**LuAlO3 (P6_3/mmc): the biaxial strain in the (10-10) plane for a given volume per atom**

Wanted is the biaxial strain in the (10-10) plane at which the volume per atom of LuAlO3 (P6_3/mmc) comes to 11.176 Å³, give or take 0.008 Å³. The answer comes from calculations with r2SCAN in VASP 6.6.1. Results can be obtained at -1.5, -1, -0.5 and 0 % only.

The search begins at 0 %, which gives 11.341 Å³.

So far the value is too high. It is known that stretching a crystal usually gives it more volume. This points to -1 % as the next setting. The result is 11.228 Å³.

A straight line through the last two runs reaches the target near -1.46 %. The nearest available setting is -1.5 %, which gives 11.171 Å³.

This is within the tolerance of the target. The search ends with three runs in total.